Search over biaxial strain in the (001) plane for the volume per atom of NbSi2 (Cmcm)

This search looks for the biaxial strain in the (001) plane at which the volume per atom of NbSi2 (Cmcm) comes to 15.039 Å³, to within 0.040 Å³. r2SCAN calculations, run in the unnamed code. The available settings are -1.2, 0, +1.2 and +2.4 %, and no others can be run.

First run at +2.4 % gives 15.531 Å³. Current result: too high. Because stretching a crystal usually gives it more volume, 0 % is the setting to try next. The run gives 15.015 Å³. This is within tolerance of the target, so the search ends.